Goal: find, among 11 crystals of space group Pmmn, a crystal whose volume per atom is within 0.50 Å³ of 12.54 Å³. The volume per atom of each candidate is calculated separately with PBEsol in VASP. The mean atomic mass of each candidate, known beforehand, is listed here.

```json
[
  {"candidate": "ZrTi", "mean atomic mass (u)": 69.55},
  {"candidate": "YAlN2", "mean atomic mass (u)": 35.98},
  {"candidate": "K3AuGe4", "mean atomic mass (u)": 75.60},
  {"candidate": "ZnSnO2", "mean atomic mass (u)": 54.02},
  {"candidate": "CrAl2N3", "mean atomic mass (u)": 24.66},
  {"candidate": "CaMgO2", "mean atomic mass (u)": 24.10},
  {"candidate": "HfTiGe2", "mean atomic mass (u)": 92.90},
  {"candidate": "CdPbS2", "mean atomic mass (u)": 95.93},
  {"candidate": "Cu3Ag", "mean atomic mass (u)": 74.63},
  {"candidate": "Ag2SiO3", "mean atomic mass (u)": 48.64},
  {"candidate": "AgRu", "mean atomic mass (u)": 104.47}
]
```

Earlier results show a trend for crystals of space group Pmmn. Those whose mean atomic mass is higher mostly have a larger volume per atom, and this guides the selection. For ZrTi, the first candidate, the volume per atom comes out at 19.64 Å³. Too high. Next is YAlN2, whose mean atomic mass is lower at 35.98 u. Result: 11.45 Å³. From a straight line through the last two points, the target lies at a mean atomic mass of about 40.45 u, so Ag2SiO3, the nearest remaining candidate at 48.64 u, is next and gives 12.60 Å³. The search therefore ends: this is the crystal sought.